## Finding the share of Ga replaced by In that gives AlGa3As2P2 (Pm) a chosen density

Which share of Ga replaced by In gives AlGa3As2P2 (Pm) a density of 4.603 g/cm³, within 0.020 g/cm³? To find out, we calculate the density with rev-vdW-DF2 in CP2K at several settings. The choice is restricted to 0, 33.3, 66.7 and 100 %, since these are the only settings at which a run can be made.

We begin at 66.7 % and obtain 4.487 g/cm³.

We are below the target, and one run cannot show the way. A second run, at 100 %, gives 4.590 g/cm³.

That is close enough to the target of 4.603 g/cm³, so we stop.